# A target formation energy sought within crystals of four elements

The aim is to identify, among 11 crystals of four elements, one whose formation energy equals -0.70 eV/atom within 0.10 eV/atom. Each candidate is calculated separately in MACE 0.3.16 using MACE-MPA-0.

The following table lists the mean nearest-neighbour distance of the candidates, taken from previous calculations.

```
candidate    structure  mean nearest-neighbour distance (Å)
NiPd2Ir5Si8         Cm                                2.387
ZrMoCN            P3m1                                2.214
InNiAgAu         F-43m                                2.798
Al2Ga2As3P         R3m                                2.442
BaSr2Ta3O9      P4/mmm                                2.199
Li2MgNb2O7      I4/mmm                                2.050
BaBiAsO6          P312                                2.007
AlGaB2O6           R32                                1.506
BaCaHf2O6         I4mm                                2.176
ScInPdPt         F-43m                                2.855
Sr3Cu2PbO6          C2                                2.172
```

The search is guided by earlier results for crystals of four elements: in these, a larger mean nearest-neighbour distance is mostly accompanied by a higher formation energy.

The first candidate is Li2MgNb2O7, whose formation energy comes out as -2.48 eV/atom. With the value too low, Al2Ga2As3P is chosen next for its larger mean nearest-neighbour distance of 2.442 Å. The calculation returns -0.43 eV/atom. A linear estimate from the two most recent results places the target near a mean nearest-neighbour distance of 2.390 Å. The closest remaining candidate is NiPd2Ir5Si8 (2.387 Å), which yields -0.66 eV/atom. This crystal therefore meets the target of -0.70 eV/atom within the tolerance and is the one sought.